## Selection of a crystal with a target mean nearest-neighbour distance from crystals that contain gallium

Among 12 crystals that contain gallium, the one with a mean nearest-neighbour distance of 2.3796 Å, within 0.0300 Å, was sought. The mean nearest-neighbour distance was calculated for one candidate at a time with PBEsol in VASP. For all candidates, the mean atomic mass is known in advance, as listed below.

| candidate | structure | mean atomic mass (u) |
|---|---|---|
| Ga3As2P | Pmn2_1 | 65 |
| Ga2In4Sb5As | P3m1 | 107 |
| Al4GaN5 | Imm2 | 25 |
| Ga5Sb4As | Cm | 91 |
| Ga5P4N | Imm2 | 49 |
| GaInAsP | R3m | 73 |
| La4GaCuO8 | C2/m | 58 |
| YSc2GaN4 | I-4m2 | 38 |
| AlGa3SbPN2 | Cm | 52 |
| VGaC2 | P3m1 | 36 |
| VGaP | P-62m | 51 |
| AlGa3As4N8 | P3m1 | 40 |

The selection was guided by earlier results for crystals that contain gallium, in which a higher mean atomic mass is mostly accompanied by a larger mean nearest-neighbour distance.

The search was begun with AlGa3As4N8, for which 1.9489 Å was obtained. As the value fell short of the target, GaInAsP, whose mean atomic mass is higher at 73 u, was calculated next and gave 2.4694 Å. According to a linear estimate, a mean atomic mass of about 67 u is required. The nearest candidate left is Ga3As2P, at 65 u, which gave 2.3977 Å. The search was accordingly concluded, this crystal being the one that was looked for.